## Tuning Cd2PbTe2Se (Cm) to a chosen band gap by varying the share of Cd replaced by Hg

This search asks which share of Cd replaced by Hg gives Cd2PbTe2Se (Cm) a band gap of 0.40 eV, within 0.03 eV. The calculations are done with PBEsol in VASP. Runs can be done at 0, 25, 50, 75 and 100 %, but not at any setting in between or beyond.

The search begins at 0 %, with a result of 0.98 eV. Starting at one end of the range gave a value above what we want. From here the search can only go one way, so we try 25 %. The result is 0.73 eV. From a straight line through the two latest results, the target should be reached at about 58 %. Running at 50 %, the nearest option, gives 0.59 eV. A straight line through the last two runs reaches the target at about 84 %. The nearest available setting is 75 %, which gives 0.54 eV. The change helped, just not enough, so we push on to 100 %. The result there is 0.41 eV. That is close enough to the target of 0.40 eV, so the search ends after five runs.